The task in this exercise is to find the pressure that brings the volume per atom of Cs2SnI6 (Fm-3m) to 37.16 Å³, to within 0.80 Å³, using PBEsol as implemented in the unnamed plane-wave code. Calculations are available only at the following settings: -1, 0, 0.3, 0.7, 1.5, 3, 5, 7.5 and 10 GPa.

Starting at 0 GPa, the calculation yields 42.80 Å³. The value so far is too high. Because pressure lowers the volume per atom, the next setting should lie on the side this indicates, so we try 0.3 GPa. It gives 41.77 Å³. Next, a straight line through the two latest points suggests about 1.64 GPa. The nearest available choice, 1.5 GPa, yields 38.99 Å³. A straight line through the last two runs reaches the target at about 2.29 GPa. The nearest available setting is 3 GPa, which gives 36.82 Å³. Since this result is within the tolerance of the target, no further run is needed.